### Finding the strain along [010] under uniaxial stress that gives HfTi2SiO8 (Pm) the wanted mean nearest-neighbour distance

At which strain along [010] under uniaxial stress does the mean nearest-neighbour distance of HfTi2SiO8 (Pm) reach 1.895 Å, within 0.001 Å? I answer this question with r2SCAN calculations in VASP 6.6.1. For this question, I am limited to -1.5, 0, +1.5 and +3 %.

I start with a run at 0 % and obtain 1.890 Å. My result is too low at this point. Since stretching a crystal usually moves its atoms apart, the next setting should be +3 %. It gives 1.898 Å. The linear estimate from the last two runs puts the target at about +1.9 %. The nearest setting I can use is +1.5 %, and there I get 1.895 Å. That is close enough to the target of 1.895 Å, and I stop after three runs.

I collect every run described above in the following table, in the order in which they were made.

```
strain (%)	mean nearest-neighbour distance (Å)
0	1.890
3	1.898
1.5	1.895
```